To determine which of 10 crystals that contain lead has a maximum zone-centre phonon frequency without LO shift of 687.01 cm⁻¹ (tolerance 20.00 cm⁻¹), successive PET-OMat-S calculations were performed in UPET, one candidate at a time.

For reference, the previously calculated volume per atom of each candidate is given in the table.

```
candidate   structure  volume per atom (Å³)
YRu3Pb2        P6/mmm                20.711
SnPbBi2O6      P4/mmm                16.673
VPbO4            Cmmm                12.380
Zn4PbSe5          R3m                26.237
Cr3Fe3Pb2       P-6m2                14.842
Si6Ge7Pb2C       P3m1                22.721
TlIr2Pb2        P-3m1                22.604
SiPb11             P1                31.200
ZnPbS2           P3m1                27.062
CdPbTeSe          R3m                29.311
```

Among crystals that contain lead, earlier results show that a larger volume per atom generally goes with a lower maximum zone-centre phonon frequency without LO shift. This trend guided the choice of candidates.

The search started with Zn4PbSe5, yielding 215.00 cm⁻¹. Since the value was too low, VPbO4 was calculated next, its volume per atom of 12.380 Å³ being smaller. The result was 681.56 cm⁻¹. As the value lies within the tolerance, this is the crystal sought, found after two runs.